In this exercise, the formation energy of 11 crystals of three elements is calculated one candidate at a time, using r2SCAN in VASP, until one comes within 0.0900 eV/atom of -2.5593 eV/atom. Earlier calculations have already provided the mean nearest-neighbour distance for all the candidates, which are listed here.

```
candidate	mean nearest-neighbour distance (Å)
GaIn3P4 (Pm-3m)	2.709
Al5CuS8 (F-43m)	2.303
KCu4Se3 (P4/mmm)	2.557
Ta3Pd8Si (P-6m2)	2.613
SrSnO3 (R-3c)	2.152
Ga2InSb3 (P3m1)	2.685
HfGeO3 (R3m)	1.983
WMoN2 (Pmm2)	2.168
Si3Sn3N8 (P-6)	1.817
Cd4Te3Se (P4/mmm)	2.918
Be7HgTe8 (Pm)	2.466
```

Earlier results for crystals of three elements show that those with a larger mean nearest-neighbour distance mostly have a higher formation energy, and we use this to guide the choice.

1. First, GaIn3P4 is calculated, giving a formation energy of -0.0418 eV/atom.
2. Since the value is too high, we try HfGeO3, whose mean nearest-neighbour distance is smaller at 1.983 Å. The result is -2.7366 eV/atom.
3. The last two results, joined by a straight line, point to a mean nearest-neighbour distance near 2.031 Å. We therefore try SrSnO3 (2.152 Å), the nearest remaining candidate, and obtain -2.5111 eV/atom.

That is within the tolerance, so the search ends here after three runs.